**Searching crystals that contain selenium for a given band gap**

The target is a band gap of 1.153 eV, with a tolerance of 0.050 eV, among 13 crystals that contain selenium. Each candidate is calculated separately with r2SCANh in VASP. The crystal structures were relaxed with PBE+D3(BJ) beforehand, and these calculations use those geometries. Here is the mean atomic mass for all candidates, which was known beforehand.

```
candidate,structure,mean atomic mass (u)
GaIn3Se2S2,P3m1,79.53
In4Se3S,P-6m2,91.03
In2SeS,R3m,85.17
MoSeS,P3m1,68.99
GeSn3Se3S5,Pm,68.83
Al2SeS,R3m,41.25
PtSn3Se3S5,Pm,79.04
Ga2SeS,R3m,62.62
W4Se5S3,Pm,102.20
Al2TeSe,R3m,65.13
SnSe2,CdI2 type,92.22
Mo4Te2Se3S3,P3m1,81.01
MoTeSe,P-6m2,100.84
```

Among crystals that contain selenium, a higher mean atomic mass has mostly gone with a smaller band gap in earlier results, so the next candidate is chosen accordingly.

The search begins with GeSn3Se3S5, which gives 1.234 eV. That is too high, so the next pick has a higher mean atomic mass: PtSn3Se3S5, with 79.04 u. It gives 1.179 eV. That matches the target within the tolerance, so the search stops with this crystal.